**Determination of the pressure required for a target c-axis product of resistivity and mean free path in Cd (hcp)**

The pressure at which the c-axis product of resistivity and mean free path of Cd (hcp) reaches 9.543 ×10⁻¹⁶ Ω m², within 0.070 ×10⁻¹⁶ Ω m², was determined from PBEsol calculations performed with Quantum ESPRESSO 7.5. The search is limited to the values 0, 2, 4 and 8 GPa, at which calculations can be performed.

The search was started at 2 GPa, where 10.422 ×10⁻¹⁶ Ω m² was found. The value was too high. To establish the direction of the change, a further run was carried out at 0 GPa, which gave 10.882 ×10⁻¹⁶ Ω m². Linear estimation from the last two runs gives approximately 5.8 GPa. The calculation was therefore performed at 4 GPa, the nearest setting available, and gave 10.030 ×10⁻¹⁶ Ω m². From a straight line through the two most recent points, the target is expected at about 6.3 GPa. The run at 8 GPa, the nearest available setting, yielded 9.500 ×10⁻¹⁶ Ω m². With this value, the target is reproduced within the tolerance, and the search was terminated.